The aim is to find the pressure at which CdSnS2 (P4mm) has a volume per atom of 23.90 Å³ (tolerance 0.08 Å³). Calculations were run with rev-vdW-DF2 in VASP. The available settings are limited to 0, 0.5, 1 and 1.5 GPa.

Starting at 1 GPa, the value obtained is 23.35 Å³. It is known that pressure lowers the volume per atom. As the value at this point was too low, 0 GPa was chosen next and returned 24.39 Å³. From a linear estimate the target should lie at roughly 0.47 GPa. The run is made at 0.5 GPa, the closest available setting, and returns 23.86 Å³. As this is close enough to the target of 23.90 Å³, no further runs were needed.